Matching a specified minimum direct gap among crystals of space group I-42m that contain phosphorus

Among 8 crystals of space group I-42m that contain phosphorus, a crystal with a minimum direct gap of 0.5 eV (tolerance 0.1 eV) is sought. Each candidate is calculated separately with LDA in Quantum ESPRESSO 7.5. The crystal structures were relaxed beforehand with PBEsol.

Each candidate is listed with its mean atomic mass, which does not need to be calculated.

| candidate | mean atomic mass (u) |
|---|---|
| CsAg2PS4 | 63.5 |
| NaAg2PS4 | 49.7 |
| LiAg2PS4 | 47.7 |
| Al4AsP3 | 34.5 |
| NiSi3P4 | 33.4 |
| Al2GaInP4 | 45.3 |
| RbAg2PS4 | 57.6 |
| KAg2PS4 | 51.8 |

Among crystals of space group I-42m that contain phosphorus, a higher mean atomic mass has mostly gone with a larger minimum direct gap in earlier results. The next candidate is chosen on this basis. The first candidate is Al4AsP3. Its minimum direct gap is 1.4 eV. To lower the result, NiSi3P4 is chosen, whose mean atomic mass is lower (33.4 u). Its value is 0.5 eV. NiSi3P4 meets the target with 0.5 eV. The search required two runs.